The question was which of 9 crystals that contain yttrium reaches an effective electron mass of 0.99 mₑ within 0.06 mₑ, and we answered it by calculating one candidate at a time with PBEsol in CP2K. Before the calculations, the structures were relaxed with a different method, r2SCAN. The band gap of every candidate is available from earlier calculations and is collected here.

```
candidate     structure  band gap (eV)
YTaNbInO8            P2            3.3
LuYGa2O6           Imm2            3.6
KYSn2O6            Amm2            1.3
YTaNbAlO8            P2            3.4
Y5GaN6             Amm2            0.7
LuYSc2Ta4O16         C2            3.8
Lu3Y3Ta2O14          C2            3.4
Y2Sc3Al2InN8       Pmm2            0.6
LuYO3              R-3c            2.9
```

Among crystals that contain yttrium, a larger band gap has mostly gone with a larger effective electron mass in earlier results, and this guides which candidate to try. A first calculation for KYSn2O6 yields an effective electron mass of 0.21 mₑ. The result is under the target, so the next choice was YTaNbInO8, with its larger band gap of 3.3 eV. It gives 1.77 mₑ. The result exceeds the target, so the next choice was LuYO3, with its smaller band gap of 2.9 eV. It gives 0.44 mₑ. Taken together, the results so far and the rule guiding the search place the wanted crystal at a band gap between 2.9 eV and 3.3 eV, but none of the remaining untried candidates falls in that range. The closest result was that of LuYO3, at 0.44 mₑ, so the search ends here after three runs without a match.